### The strain along [1-100] under uniaxial stress at which TiHgO3 (R-3c) reaches a given density

To find the strain along [1-100] under uniaxial stress at which TiHgO3 (R-3c) has a density of 8.57 g/cm³ (within 0.01 g/cm³), calculations were run with PET-MAD-S 1.6 using UPET. Calculations exist at -2, -1, 0, +1 and +2 %. Settings in between were not run.

A first run is made at +2 %. It gives 8.54 g/cm³. We know that stretching a crystal usually lowers its density. With the value so far too low, the next run is placed at 0 %. It gives 8.60 g/cm³. From a straight line through the last two points, the target lies at about +1.0 %. The run at +1 %, which is closest to that, gives 8.57 g/cm³. This is within the tolerance, and the search ends after three runs.